Finding the strain along [100] under uniaxial stress that gives Si3GeO8 (P2/m) a chosen volume per atom

For Si3GeO8 (P2/m), we search for the strain along [100] under uniaxial stress that brings the volume per atom to 8.279 Å³, accepting any result within 0.005 Å³. All runs use PBEsol in VASP 6.6.1. Runs are available at 0, +1, +2 and +3 % and at no other settings.

Starting at 0 %, we get a result of 8.243 Å³. The value obtained so far is too low. Since stretching a crystal usually gives it more volume, the next run uses +1 %, which gives 8.277 Å³. This is within the tolerance, so the search is complete.